# Mg2ZnCdO4 (P3m1): setting the density by varying the pressure

At which pressure does the density of Mg2ZnCdO4 (P3m1) come to 4.986 g/cm³, within 0.010 g/cm³? This was determined from LDA calculations in the unnamed plane-wave code. Runs can only be performed at the following settings: 0, 1.5, 3 and 6 GPa.

The first run, at 0 GPa, gives 4.873 g/cm³. The value so far is too low. Since pressure raises the density, the next run uses 3 GPa, which gives 4.982 g/cm³. With this, the tolerance is satisfied and the search was stopped.